**How the biaxial strain in the (001) plane can be chosen to give AlNi (CsCl type) a set maximum zone-centre phonon frequency without LO shift**

We now ask at which biaxial strain in the (001) plane the maximum zone-centre phonon frequency without LO shift of AlNi (CsCl type) reaches 287 cm⁻¹, to within 1 cm⁻¹, and we answer this with calculations using PET-OMat-S in UPET 0.3.1. In answering this, we are restricted to the settings at which a run can be made, namely -1.5, -0.75, 0, +0.75 and +1.5 %.

At 0 %, the first calculation gives a value of 293 cm⁻¹. The value is above the target, but from one run alone we cannot tell in which direction to go. A second run at −0.75 % gives 298 cm⁻¹. The straight line through the two most recent runs crosses the target at about +0.90 %. Taking the closest available setting, +0.75 %, we find 290 cm⁻¹. Fitting a straight line to the last two points, we expect the target at about +1.31 %, so the next run is at +1.5 %, the nearest available setting. It yields 287 cm⁻¹. Since this is within the tolerance of the target, the search ends at this point.